Volume per atom of Co2AuSn (P4/mmm) as a function of biaxial strain in the (100) plane

At which biaxial strain in the (100) plane does Co2AuSn (P4/mmm) attain a volume per atom of 15.025 Å³, to within 0.030 Å³? This was determined from PET-OMat-S calculations performed with UPET. Calculations are available only at the following settings: -2, -1, 0, +1 and +2 %.

The first setting, +1 %, gives a value of 14.849 Å³.

Because stretching a crystal usually gives it more volume, a value that is too low indicates on which side the target lies. The next run was therefore made at +2 % and yielded 15.016 Å³. The result is within the tolerance, so no further runs were required.